**Finding the right strain along [100] under uniaxial stress for a chosen uniaxial stress in SiSnC2 (P-4m2)**

For SiSnC2 (P-4m2), the aim is a uniaxial stress of -5.044 GPa, within 0.500 GPa. The question is what strain along [100] under uniaxial stress gets there, and PBE calculations in GPAW answer it. Here the choice is restricted: a run can be set up at -1.6, -0.8, +0.8 and +1.6 %, but nowhere else.

The first run, at +1.6 %, gives 4.788 GPa. The result so far is too high, and physics points the way: more stretching needs more tensile stress. Moving accordingly to -0.8 % gives -2.580 GPa. Going by a straight line through the last two runs, the target should be near -1.60 %. The nearest setting, -1.6 %, produces -5.262 GPa. That meets the target within the tolerance, so no further runs are needed.